### Selecting among crystals that contain indium by minimum direct gap

The search covers 10 crystals that contain indium for a minimum direct gap of 1.08 eV ± 0.20 eV. Each candidate is calculated separately with PBEsol0 in VASP. Before the calculations, each structure was relaxed with PBE.

The candidates, with their known mean atomic mass:

```
candidate           mean atomic mass (u)
Sc5InN6 (P2/m)                        35
CaIn2Si2O8 (P-3c1)                    35
AlGaInP3 (P3m1)                       51
InN (wurtzite)                        64
VInSi2O8 (I-4m2)                      29
ScInN2 (Cm)                           47
In8Te6SeS (Cmm2)                     112
ScInO3 (R32)                          42
AlGaInN3 (P3m1)                       42
InAs (zinc blende)                    95
```

The choice is guided by earlier results for crystals that contain indium: where the mean atomic mass is higher, the minimum direct gap is mostly smaller.

The search starts with AlGaInP3: minimum direct gap is 2.49 eV. InN follows, chosen for its higher mean atomic mass of 64 u. Result: 1.17 eV. InN gives 1.17 eV, which meets 1.08 eV. Total: two runs.